# The share of Ge replaced by Si required for a target formation energy of Pt3Ge2 (Cmcm)

The task is to find the share of Ge replaced by Si at which Pt3Ge2 (Cmcm) has a formation energy of -0.6621 eV/atom, within 0.0100 eV/atom, using MACE-MPA-0 in MACE. Calculations are available only at the following settings: 0, 25, 50, 75 and 100 %.

Starting at 50 %, the value comes out as -0.5656 eV/atom.

The value is too high. With only one run the direction is unknown, so a second run follows at 25 %, giving -0.4886 eV/atom.

A straight line through the two latest runs gives about 81 %. Rounded to the nearest setting, 75 %, the run yields -0.6132 eV/atom.

By a linear estimate, the target lies at about 95 %. The next run uses the nearest available setting, 100 %, and gives -0.6617 eV/atom.

The target of -0.6621 eV/atom is thus met within the tolerance, and the search stops here.